Among 10 crystals that contain gallium, one with an elastic constant C12 of 45.23 GPa, within 4.00 GPa, is to be found. Candidates are calculated one at a time with SevenNet-l3i5 in SevenNet 0.13.0.

Values of mean nearest-neighbour distance from earlier calculations are given for each candidate in the table below.

```
candidate    structure  mean nearest-neighbour distance (Å)
GaHg2            P-62m                               3.0241
Al2Ga4As3P3       P3m1                               2.4162
GaInBAs3          P3m1                               2.3260
MgGa2O4         spinel                               2.0026
GaNi5As         P4/mmm                               2.3962
CaGaO           P4/nmm                               2.3742
Mn6GaAuC2       P4/mmm                               2.1017
GaHgSbSe           R3m                               2.5980
MgZnGa4O8        F-43m                               2.0046
LuGa3O6             R3                               1.9741
```

Previous results for crystals that contain gallium indicate that a larger mean nearest-neighbour distance mostly comes with a lower elastic constant C12. Candidates were chosen with this in mind.

First candidate: GaNi5As. Result: 125.38 GPa. The value lies above the target. A larger mean nearest-neighbour distance is therefore sought, and GaHg2, at 3.0241 Å, gives 31.24 GPa. The result is too low, so a crystal with a smaller mean nearest-neighbour distance is taken next: GaHgSbSe, with 2.5980 Å. It gives 22.98 GPa. The result for GaHgSbSe moved away from the target, against the rule of thumb. So the mean nearest-neighbour distance is not all that counts. The search continues. Since the last value falls short of the target, a candidate with a smaller mean nearest-neighbour distance is chosen. Al2Ga4As3P3 (2.4162 Å) gives 47.40 GPa. With this, a crystal matching the target of 45.23 GPa is identified. The search ends here.